### Finding a target effective electron mass among crystals of space group I4/mmm

Which of 9 crystals of space group I4/mmm has an effective electron mass of 0.118 mₑ, within 0.020 mₑ? We calculate the effective electron mass with r2SCAN+rVV10 in the unnamed code, one candidate at a time. The following table collects the band gap of the candidates, as earlier calculations give it.

```
candidate     band gap (eV)
Li2Nb2PbO7            1.990
ZnPb2F6               4.023
CsRbK2Nb4O12          1.869
Ba3Lu2O6              2.674
Zr2Pb3O7              2.422
Y7ScIn4N12            0.556
Li5BrCl4              6.646
Pb3TeS2               0.399
Li2Nb2ZnO7            1.798
```

To choose among the candidates, the search uses what earlier results show for crystals of space group I4/mmm, namely that a larger band gap mostly comes with a larger effective electron mass.

Starting with Zr2Pb3O7, we find an effective electron mass of 0.423 mₑ.

A smaller band gap should bring the value down, so we try Y7ScIn4N12 (0.556 eV) and find 0.127 mₑ.

This value meets the target of 0.118 mₑ, so the search has found its crystal.